Matching a required minimum direct gap among crystals that contain sulfur

Which of 11 crystals that contain sulfur has a minimum direct gap of 1.677 eV, within 0.100 eV? The minimum direct gap is calculated with LDA in Elk for one candidate at a time. Before these calculations, the structures were relaxed with r2SCAN. For all candidates, the mean atomic mass is known beforehand. It is listed below.

| candidate | structure | mean atomic mass (u) |
|---|---|---|
| Pb2SeS | P4/mmm | 131 |
| PtS | P4_2/mmc | 114 |
| YAgTeS | Pmm2 | 89 |
| MgS | rock salt | 28 |
| GeS | wurtzite | 52 |
| RbYS2 | R-3m | 60 |
| Pb2SeS | R-3m | 131 |
| Mg2InAgS4 | I-42m | 50 |
| CdS | wurtzite | 72 |
| SnS2 | Fd-3m | 61 |
| KTaS3 | R3m | 63 |

Since earlier results for crystals that contain sulfur mostly pair a higher mean atomic mass with a smaller minimum direct gap, the candidates are chosen accordingly. The search starts with MgS, which gives 3.522 eV. To bring the value down, a crystal with a higher mean atomic mass is needed. YAgTeS, with 89 u, gives 0.586 eV. By a linear estimate, a mean atomic mass of about 66 u should meet the target. Among the remaining crystals, KTaS3 lies nearest with 63 u. Its result is 1.663 eV. This crystal meets the target, and the search ends after three runs.